We want the isotopically pure lattice thermal conductivity at 300 K of Al2BAs3 (P3m1) at 47.16 W/(m K), within 0.40 W/(m K). Calculations with PET-MAD-S 1.6 in UPET 0.3.1 tell us which shear strain between [1-100] and [0001] achieves this. Runs are available at 0, +1.2, +2.4 and +3.6 % and at no other setting, so the answer must be one of these.

We start with 0 % and obtain 48.19 W/(m K). Our first choice is the setting at one end of the range, and the result is too high. Only one side is left to search. We continue with +2.4 %, which gives 45.70 W/(m K). A straight line through the last two runs reaches the target at about +1.0 %. The nearest available setting is +1.2 %, which gives 46.29 W/(m K). The search ends without a match. Between the neighbouring settings 0 % and +1.2 % the result crosses 47.16 W/(m K), yet both miss the tolerance. +1.2 % gives the nearest value, 46.29 W/(m K), and the crossing lies at about +0.7 % by linear interpolation.